Ba2TiSnO6 (Fm-3m): density against strain along [110] under uniaxial stress

Search over strain along [110] under uniaxial stress for Ba2TiSnO6 (Fm-3m). Goal: density = 6.758 g/cm³ within 0.010 g/cm³. Runs: r2SCAN, VASP 6.6.1. Runs are available only at -4.5, -3, -1.5 and 0 %.

At -4.5 %: 6.789 g/cm³. -1.5 % was chosen next because stretching a crystal usually lowers its density and the value so far is too high. It gives 6.688 g/cm³. A line through the last two results gives about -3.6 %. Nearest setting is -3 %, result 6.739 g/cm³. Neither -4.5 % nor -3 % gives a value within tolerance, although the target of 6.758 g/cm³ lies between the two results and no setting exists between them. -3 % is nearer, at 6.739 g/cm³. Interpolated setting for the target: about -3.6 %.